Search for the biaxial strain in the (001) plane that gives AsF5 (I4/m) a target in-plane stress

The question is at which biaxial strain in the (001) plane the in-plane stress of AsF5 (I4/m) reaches -0.13 GPa, within 0.02 GPa. Calculations with PBE+D3(BJ) in the unnamed code answer it. No runs can be made at settings other than -1.6, -0.8, +0.8 and +1.6 %.

At -1.6 %, the first run gives -0.26 GPa. The current value is too low. It is known that more stretching needs more tensile stress. The next setting is chosen on that basis. The run uses +0.8 %. It gives 0.11 GPa. A straight line through the last two runs reaches the target at about -0.76 %. The nearest available setting is -0.8 %. It gives -0.12 GPa. This lies within the tolerance. The search ends after three runs.